Among 9 crystals that contain yttrium, we look for a volume per atom of 17.5 Å³. A deviation of up to 0.6 Å³ is accepted. Candidates are calculated one by one with PBE, using the unnamed code. We already have the mean atomic mass for all candidates. They are listed here.

| candidate | structure | mean atomic mass (u) |
|---|---|---|
| YScAl2O6 | P4/mmm | 28.4 |
| YGa5Co | P4/mmm | 70.9 |
| GdYAs2 | R-3m | 99.0 |
| YAlGa4N6 | Cm | 39.9 |
| CaY6Ag | P-6m2 | 85.2 |
| YAlInN3 | Cm | 45.5 |
| YSc7N8 | C2/m | 32.2 |
| YNbBe2SiGe | P3m1 | 50.1 |
| LaY3Al4O12 | Im-3m | 35.3 |

Earlier results for crystals that contain yttrium show that a higher mean atomic mass mostly goes with a larger volume per atom. This guides the choice.

1. We start with LaY3Al4O12. The result is 10.4 Å³.
2. Below the target. Next candidate: YNbBe2SiGe, with a higher mean atomic mass of 50.1 u. Result: 15.3 Å³.
3. Too low. We move to a higher mean atomic mass and pick CaY6Ag, whose mean atomic mass is 85.2 u. This gives 31.0 Å³.
4. Too high. We move to a lower mean atomic mass and pick YGa5Co, whose mean atomic mass is 70.9 u. This gives 17.5 Å³.

So the search ends with this crystal, close enough to 17.5 Å³.